The aim of this numerical experiment is to find the biaxial strain in the (001) plane at which the density of SrCaTa2O6 (Imm2) reaches 7.818 g/cm³, within 0.020 g/cm³, using PBEsol calculations in VASP. The setup permits computations at -3.6, -2.4, -1.2 and 0 %, and no further settings are included in the series.

Starting at 0 %, we obtain 7.706 g/cm³.

As the current result is too low and stretching a crystal usually lowers its density, the search continues on the side this indicates, with -1.2 %. That run gives 7.809 g/cm³. The result therefore agrees with the target of 7.818 g/cm³ within the tolerance, and no further runs are needed.